Target: a bulk modulus of 25.8 GPa, give or take 3.0 GPa. Candidates: 10 crystals of space group I4/mcm. Method: MACE-MPA-0 in MACE 0.3.16, one crystal per run.

Earlier calculations give the mean nearest-neighbour distance for each candidate, as follows.

```
candidate  mean nearest-neighbour distance (Å)
Sr3TiO5                                   2.17
Ba3AlO5                                   2.22
Ga2Ge                                     2.72
Th2GaH4                                   2.25
CaOsS3                                    2.49
Mg2Ni                                     2.65
RbInS2                                    2.76
KInS2                                     2.74
CsInS2                                    2.79
Ba4NaBi3O                                 2.92
```

The choice is guided by earlier results for crystals of space group I4/mcm, in which a larger mean nearest-neighbour distance mostly meant a lower bulk modulus.

Starting with Mg2Ni, we get a bulk modulus of 59.1 GPa.

Too high. So next a crystal with a larger mean nearest-neighbour distance: Ba4NaBi3O, whose mean nearest-neighbour distance is 2.92 Å. It gives 24.2 GPa.

With 24.2 GPa, Ba4NaBi3O is within the tolerance. Done after two runs.